Here is how I searched the 8 crystals of space group P-4m2 for one with a band gap of 0.29 eV, to within 0.04 eV. Each band gap was calculated separately with revPBE+D3(BJ) in Quantum ESPRESSO. For the structures, I took the ones previously relaxed with PBE.

For every candidate the mean atomic mass was already available, as the table below shows.

| candidate | mean atomic mass (u) |
|---|---|
| Cu2Ag3Au3 | 130.2 |
| GaAlAs2 | 61.6 |
| GaAlSb2 | 85.1 |
| GaAlN2 | 31.2 |
| GaInP2 | 61.6 |
| GaBP2 | 35.6 |
| InAlSb2 | 96.3 |
| In2PN | 68.7 |

Since earlier results for crystals of space group P-4m2 show that a higher mean atomic mass mostly comes with a smaller band gap, I let this guide the choice.

1. My first choice was GaAlAs2, and its band gap turned out to be 0.95 eV.
2. Being too high, the result pointed to a crystal with a higher mean atomic mass. That was GaAlSb2, at 85.1 u, with a result of 0.43 eV.
3. A straight line through the last two results puts the target at a mean atomic mass of about 91.4 u. Of the crystals left, InAlSb2 comes nearest, at 96.3 u, and it gave 0.31 eV.

This is therefore the crystal the search was meant to find, reached after three runs.